For TiSn2Pb3O9 (Pm), we look for the biaxial strain in the (001) plane at which the mean nearest-neighbour distance comes to 2.0759 Å, allowing a deviation of 0.0005 Å. Each run uses MACE-MPA-0 in MACE 0.3.16. Calculations are available only at the following settings: -0.8, 0, +0.8 and +1.6 %.

At 0 %, the first result is 2.0795 Å.
The value so far is too high. Because stretching a crystal usually moves its atoms apart, the next setting should lie on the side this indicates, so we try −0.8 %. It gives 2.0759 Å.
We have reached the target of 2.0759 Å within the tolerance, so we stop.